It is to be determined at which biaxial strain in the (100) plane a minimum direct gap of 0.775 eV ± 0.010 eV is obtained for SnO2 (rutile). PBEsol calculations are run in Quantum ESPRESSO for this. The runs are restricted to -0.75, 0, +0.75 and +1.5 %.

A starting run at 0 % yields 0.918 eV. The value is too high. Since the direction is not yet known, +1.5 % is tried next, and 0.774 eV is obtained. With this, the target of 0.775 eV is met within the tolerance, and the search is ended.